Here we search for the biaxial strain in the (001) plane that gives Ti2N (rutile) a density of 4.80 g/cm³, with a tolerance of 0.01 g/cm³, by running PBE calculations in VASP. Runs are available at 0, +1.2, +2.4 and +3.6 % and at no other settings.

A first calculation at 0 % yields 4.89 g/cm³. It helps to recall that stretching a crystal usually lowers its density. With the value too high, this points us toward +1.2 %, which gives 4.80 g/cm³. With 4.80 g/cm³ at +1.2 %, the target is met, and the search is done after two runs.